**Which of the crystals that contain lead has the wanted maximum zone-centre phonon frequency without LO shift**

Which of 12 crystals that contain lead reaches a maximum zone-centre phonon frequency without LO shift of 148.03 cm⁻¹, within 20.00 cm⁻¹? MACE-MPA-0 calculations in MACE 0.3.16 test one candidate at a time. From earlier calculations, the candidates have the following volumes per atom:

| candidate | structure | volume per atom (Å³) |
|---|---|---|
| SrHf2PbSe6 | Amm2 | 27.496 |
| SiGePb2O8 | Cmm2 | 11.579 |
| MgZnPb6Se8 | P2/m | 27.398 |
| Ba4Zr5PbO15 | Cmmm | 15.322 |
| ScNbPb2O6 | P4/mmm | 13.949 |
| Sn3PbO8 | Cmmm | 13.101 |
| Si2PbN4 | Cc | 12.091 |
| Ti2SnPb3O9 | P4/mmm | 13.034 |
| Ge3Pb2C | P3m1 | 24.772 |
| CaHf2Pb2 | P4/nmm | 28.450 |
| EuHfTiPbO6 | F-43m | 13.289 |
| Si5Ge5Pb2 | P3m1 | 24.555 |

The choice is guided by earlier results for crystals that contain lead: a larger volume per atom has mostly come with a lower maximum zone-centre phonon frequency without LO shift.

Starting with SrHf2PbSe6, the calculated maximum zone-centre phonon frequency without LO shift is 217.59 cm⁻¹.

This is too high. The next candidate should have a larger volume per atom. CaHf2Pb2, at 28.450 Å³, gives 137.57 cm⁻¹.

With this result the search has found its crystal, after two runs.